We calculate the strain normal to the plane of PdPtSiGe (P2_1/m) with PBEsol in VASP at several values of the biaxial strain in the (100) plane, and stop when it reaches 0.546 % within 0.100 %. At present the workflow accepts just the settings -1, -0.5, +0.5 and +1 %.

We begin with a run at +0.5 %, which gives -0.493 %.

The current value is too low, and a crystal that is stretched in a plane usually gets thinner across it. The next run therefore uses -0.5 % and returns 0.539 %.

The value is close enough to 0.546 %, so no further runs follow.